The question is which of 14 films with (110) faces has an ionisation energy of 6.62 eV, within 0.10 eV. I calculated the ionisation energy one candidate at a time with r2SCAN in GPAW.

Earlier calculations give the band gap of each candidate, listed in the table below.

| candidate | crystal structure | film | band gap (eV) |
|---|---|---|---|
| BeS(110) | zinc blende | 20.7 Å | 3.352 |
| TaAlO4(110) | I4_1md | 4.6 Å | 4.441 |
| KCl(110) | CsCl type | 15.9 Å | 5.132 |
| InCuSe2(110) | I-42d | 8.1 Å | 0.888 |
| RbKIBr(110) | P4/mmm | 6.9 Å | 4.822 |
| NaF(110) | rock salt | 11.3 Å | 5.790 |
| CdSe(110) | zinc blende | 8.6 Å | 1.757 |
| SiGe(110) | zinc blende | 15.7 Å, H-capped | 1.105 |
| ZrCoBi(110) | half-Heusler | 8.8 Å | 0.333 |
| ZnSiP2(110) | I-42d | 5.7 Å | 0.496 |
| AlN(110) | zinc blende | 13.9 Å | 3.263 |
| ZrCoSb(110) | half-Heusler | 8.6 Å | 0.169 |
| HgS(110) | zinc blende | 16.7 Å | 0.570 |
| ZnTe(110) | zinc blende | 8.6 Å | 2.338 |

Among films with (110) faces, a larger band gap has mostly gone with a higher ionisation energy in earlier results. I relied on that when picking candidates.

The first candidate is SiGe(110), and its ionisation energy comes out as 4.56 eV. The value is too low, so RbKIBr(110) is tried next for its larger band gap of 4.822 eV. It gives 6.04 eV. To bring the value up, NaF(110) is chosen for its larger band gap (5.790 eV). Result: 6.58 eV. So this is the crystal I was looking for.